Identification of a crystal with a given volume per atom among crystals that contain tin

Calculations with r2SCAN in the unnamed plane-wave code are used to find, among 9 crystals that contain tin, one with a volume per atom of 15.570 Å³ within 0.200 Å³. Each calculation treats a single candidate.

The following table lists the candidates together with the mean atomic mass of each, already known.

| candidate | structure | mean atomic mass (u) |
|---|---|---|
| In2Sn3O6 | I4/mmm | 62.0 |
| Ti2Sn3O10 | Cmmm | 40.8 |
| PtSnS4 | Imma | 73.7 |
| Cu4AuSn | C2 | 95.0 |
| BaSrZrSnO6 | I4/mmm | 53.1 |
| Sr3Zr2SnO9 | Cmmm | 47.2 |
| Zr2GeSnO8 | I-4 | 41.8 |
| Nb3Ni3Si2GeSn | Pm | 70.2 |
| HfVSn2O8 | Immm | 49.6 |

For crystals that contain tin, previous calculations indicate that the volume per atom is mostly larger where the mean atomic mass is higher. The candidates are selected on this basis. The search begins with Zr2GeSnO8. Its volume per atom is 10.997 Å³. Being below the target, the result points to a crystal with a higher mean atomic mass. For In2Sn3O6, with 62.0 u, the calculation gives 15.574 Å³. The crystal thus meets the target of 15.570 Å³, and no further candidate is examined.